The task is to find the thickness of a film with (001) faces that puts the density of states near the Fermi level of TiCoSi (Pnma) at 1.11 states/eV per atom, with a tolerance of 0.01 states/eV per atom. We calculate with PBE, using GPAW 26.7.0. The available settings are 3.4, 6.9, 10.3 and 13.8 Å. There are no runs at any other setting.

First run, at 3.4 Å: 1.18 states/eV per atom. We started at one end of the settings and landed too high. So the search continues on the only side left, with 6.9 Å, giving 1.17 states/eV per atom. Same direction, one step further: 10.3 Å, with 1.11 states/eV per atom. That meets the target of 1.11 states/eV per atom within the tolerance, which ends the search.